### Finding the share of Te replaced by S that gives MgTe (wurtzite) a chosen lattice parameter c

We want the lattice parameter c of MgTe (wurtzite) to come to 7.15 Å, give or take 0.05 Å, by changing the share of Te replaced by S. Each run is a calculation with PBEsol in VASP. Only the following settings are available for runs: 0, 25, 50, 75 and 100 %.

The first run, at 100 %, gives 6.42 Å. An initial calculation at the limit of the range gave a value below the target. Only settings in one direction are therefore left, and 50 % follows with 6.89 Å. The linear estimate from the last two runs is about 22 %. The nearest setting we can use is 25 %, and it yields 7.15 Å. That is within the tolerance, and the search is complete.